One candidate at a time, MS2 calculations in VASP give the band gap of 13 crystals that contain gallium until one reaches 3.6 eV, within 0.2 eV. Before these calculations, all structures had been relaxed with PBEsol.

Already at hand is the mean atomic mass of every candidate:

| candidate | structure | mean atomic mass (u) |
|---|---|---|
| Al5GaN6 | P3m1 | 24 |
| Ga3InSb2As2 | Pm | 90 |
| Ga2SbAs | R3m | 84 |
| GaFe2 | P6/mmm | 60 |
| LaGaPt2Ge | Pmm2 | 134 |
| AlGaAsN | P3m1 | 46 |
| YGa2InO6 | P-3m1 | 44 |
| ScGaO3 | R32 | 33 |
| LiGaO2 | R-3m | 27 |
| LiGaO2 | P4/mmm | 27 |
| AlGaIn2O6 | R3 | 42 |
| Sr3NbGaO7 | I4mm | 45 |
| AlGaO3 | C2/m | 29 |

Earlier results for crystals that contain gallium show that a higher mean atomic mass mostly goes with a smaller band gap. This guides the choice.

First up: GaFe2. Result: 0.0 eV. To bring the value up, the next candidate has a lower mean atomic mass: Al5GaN6 (24 u). It returns 3.7 eV. The search ends here, after two runs. This crystal is the one sought.